**Finding the biaxial strain in the (001) plane that gives TiO2 (I4_1/amd) the wanted mean nearest-neighbour distance**

Problem: at which biaxial strain in the (001) plane does the mean nearest-neighbour distance of TiO2 (I4_1/amd) reach 1.931 Å, to within 0.003 Å? We answer this with PBEsol+U calculations in Quantum ESPRESSO. Keep in mind that calculations are available only at -2, -1, 0, +1 and +2 %, so the answer has to be one of these settings.

The first run, at 0 %, gives 1.947 Å. So far the result is too high. Recall that stretching a crystal usually moves its atoms apart. Following that, we try -1 % next and obtain 1.933 Å. That is within the tolerance, which ends the search after two runs.